At what biaxial strain in the (100) plane does Si3Ge (P-4m2) attain a volume per atom of 21.30 Å³, to within 0.05 Å³? Calculations with PBEsol in VASP are used to answer this. Calculations are available only at the following settings: -1, 0, +1 and +2 %.

The first run, at 0 %, gives 20.64 Å³. The result up to this point is too low. Given that stretching a crystal usually gives it more volume, the setting +2 % is examined next. It gives 21.28 Å³. The target of 21.30 Å³ is thereby met within the tolerance, and the search stops here.